Target density of Ga2S3 (Cc): scan in biaxial strain in the (001) plane

Calculations with GPAW at the PBEsol level are used to find the biaxial strain in the (001) plane at which Ga2S3 (Cc) has a density of 3.68 g/cm³ ± 0.01 g/cm³. Calculations are available only at -1.2, 0, +1.2 and +2.4 %.

The search starts at 0 %, which gives 3.63 g/cm³.

-1.2 % is chosen next. The value so far is too low, and stretching a crystal usually lowers its density. The run with -1.2 % gives 3.70 g/cm³. No setting reaches the target. -1.2 % and 0 % are neighbouring settings whose results bracket 3.68 g/cm³, but neither lies within the tolerance. The closest is -1.2 %, with 3.70 g/cm³. Linear interpolation between the two results reaches 3.68 g/cm³ at about -0.9 %.